Using rev-vdW-DF2 in CP2K 2026.2, the longitudinal speed of sound of 13 crystals of three elements is calculated one at a time until one comes to 2.754 km/s, within 0.200 km/s. Here is the mean nearest-neighbour distance of each candidate, as known from earlier calculations:

```
candidate                  mean nearest-neighbour distance (Å)
Ge2TeSe (P4/mmm)                                          2.94
Cd5Te4Se (I4/mmm)                                         2.95
SrAl2Te4 (I422)                                           2.77
TiMoN2 (P4/mmm)                                           2.14
Hg5Te4Se (I4/mmm)                                         2.97
RuSbAs (Pmn2_1)                                           2.54
ScInN2 (P3m1)                                             2.12
SrZrO3 (cubic perovskite)                                 2.26
Mg2AlIn (P2/m)                                            3.06
Cd2TeSe (P4/mmm)                                          2.96
Li2NiO2 (Immm)                                            1.92
Sc3GaSi (Pm-3m)                                           2.68
CdHgS2 (P3m1)                                             2.57
```

What helps here is that, for crystals of three elements, earlier results show a larger mean nearest-neighbour distance mostly going with a lower longitudinal speed of sound. I picked candidates on that basis. I started with TiMoN2, which gave 8.094 km/s. Since the result is above the target, I moved to a larger mean nearest-neighbour distance and took Hg5Te4Se (2.97 Å), which gave 2.829 km/s. Since that is close enough to 2.754 km/s, this crystal is the one the search was meant to find, and the search ends after two runs.